**Crystals with the antifluorite structure screened by Fermi velocity**

We seek, among 10 crystals with the antifluorite structure, one whose Fermi velocity is 3.05 ×10⁵ m/s within 0.30 ×10⁵ m/s, calculating the Fermi velocity of one candidate at a time with WC in SIESTA.

Values of mean nearest-neighbour distance from earlier calculations are as follows.

| candidate | mean nearest-neighbour distance (Å) |
|---|---|
| In2Au | 2.85 |
| Al2Pt | 2.57 |
| Zn2Pb | 2.83 |
| Cu2Ru | 2.45 |
| Ga2Au | 2.66 |
| Zn2Si | 2.52 |
| Al2Au | 2.62 |
| Zn2Ge | 2.57 |
| Ga2Pt | 2.58 |
| Zn2Sn | 2.74 |

Trend for crystals with the antifluorite structure from earlier results: larger mean nearest-neighbour distance, mostly higher Fermi velocity. The candidates are chosen accordingly.

For In2Au, the first candidate, the Fermi velocity is 11.62 ×10⁵ m/s.

Since the last result is too high, the next candidate has a smaller mean nearest-neighbour distance: Zn2Si, at 2.52 Å, giving 10.36 ×10⁵ m/s.

Above the target, so the choice moves to a smaller mean nearest-neighbour distance. Cu2Ru (2.45 Å) gives 2.42 ×10⁵ m/s.

No crystal found. The mean nearest-neighbour distance sought lies between 2.45 Å and 2.52 Å, as follows from the results so far and the rule guiding the search. None of the remaining untried candidates has a mean nearest-neighbour distance there. Closest value: 2.42 ×10⁵ m/s, for Cu2Ru.